The aim is to identify which of 10 crystals that contain gallium has a longitudinal speed of sound of 5.8 km/s within 0.2 km/s. Candidates are calculated one after another with PBEsol in VASP.

Values of volume per atom from earlier calculations are given for each candidate in the following table.

| candidate | structure | volume per atom (Å³) |
|---|---|---|
| Ga5InP6 | P3m1 | 20.9 |
| Ga3In2Sb5 | I-4m2 | 30.9 |
| GaInAs2 | P3m1 | 25.4 |
| GaInSbAs | Pmm2 | 28.4 |
| GaHO2 | Pmn2_1 | 7.8 |
| ScAlGa2N4 | Cmmm | 9.6 |
| ZnGaInSe4 | I-4 | 24.9 |
| AlGaPN | Pmn2_1 | 15.1 |
| Ga3NiRu2 | P-3m1 | 12.9 |
| AlGaCO | P6_3mc | 10.6 |

For crystals that contain gallium, it is known from earlier results that a larger volume per atom is mostly accompanied by a lower longitudinal speed of sound. This trend is used to select the next candidate. As the first candidate, ScAlGa2N4 is calculated, and its longitudinal speed of sound comes out as 8.6 km/s. A larger volume per atom is sought in the next candidate because the last result lies above the target. This leads to Ga5InP6, with 20.9 Å³, which gives 5.8 km/s. The target is thereby met within the tolerance, and this crystal is taken as the one looked for.